The task is to find, among 9 crystals of the CsCl type that contain selenium, one whose lattice parameter a is 3.70 Å to within 0.02 Å. Each candidate is calculated in turn with PBE in VASP. For each candidate, the mean atomic mass is known in advance. It is listed here.

| candidate | mean atomic mass (u) |
|---|---|
| SeO | 47.48 |
| ZnSe | 72.18 |
| SnSe | 98.84 |
| InSe | 96.90 |
| TiSe | 63.42 |
| WSe | 131.41 |
| BiSe | 143.98 |
| MoSe | 87.46 |
| CdSe | 95.69 |

We can be guided by a trend seen before in crystals of the CsCl type that contain selenium: those with a higher mean atomic mass mostly have a larger lattice parameter a.

The first candidate is ZnSe, and its lattice parameter a comes out as 3.34 Å.

We are below the target, so we move to SnSe, with a higher mean atomic mass of 98.84 u. Its result is 3.69 Å.

This crystal meets the requirement, and we stop here after two runs.